This section follows a search through 11 crystals that contain carbon for a formation energy of 0.824 eV/atom, with a tolerance of 0.090 eV/atom, where each candidate was calculated in turn with PBEsol in GPAW 26.7.0. The following table gathers the volume per atom of the candidates, taken from earlier calculations.

<table>
<tr><th>candidate</th><th>structure</th><th>volume per atom (Å³)</th></tr>
<tr><td>Ti7VC4</td><td>R3m</td><td>12.7</td></tr>
<tr><td>Cu6SeC</td><td>P-6m2</td><td>12.5</td></tr>
<tr><td>Hf3CN2</td><td>C2/m</td><td>11.7</td></tr>
<tr><td>Hf4CN3</td><td>I4/mmm</td><td>11.7</td></tr>
<tr><td>BaNa4CS</td><td>P-6m2</td><td>25.0</td></tr>
<tr><td>Ti4Ta2NbMoC8</td><td>Pm</td><td>10.4</td></tr>
<tr><td>BeSnTeC</td><td>I2_12_12_1</td><td>19.0</td></tr>
<tr><td>Ge2Pb3C</td><td>Cm</td><td>26.7</td></tr>
<tr><td>Si5C</td><td>I-4m2</td><td>16.4</td></tr>
<tr><td>TiTaC2</td><td>P4/mmm</td><td>10.5</td></tr>
<tr><td>LaNi2B2C</td><td>I4/mmm</td><td>11.4</td></tr>
</table>

Earlier results for crystals that contain carbon show that those with a larger volume per atom mostly have a higher formation energy, and this guided the choice of candidates. LaNi2B2C is taken first, and its formation energy comes to -0.466 eV/atom. To raise the value, the search moves to a larger volume per atom and takes BeSnTeC (19.0 Å³), which gives 0.478 eV/atom. Since the result lies below the target, the next candidate has a larger volume per atom. It is BaNa4CS, at 25.0 Å³, and it gives 0.154 eV/atom. Contrary to the rule of thumb, BaNa4CS takes the value further from the target, which shows that the volume per atom does not decide everything, and the search continues. Being too low, the result leads to Ge2Pb3C, a candidate with a larger volume per atom of 26.7 Å³. Its calculation gives 0.769 eV/atom. At 0.769 eV/atom, the result for Ge2Pb3C meets the target of 0.824 eV/atom, which ends the search after four runs.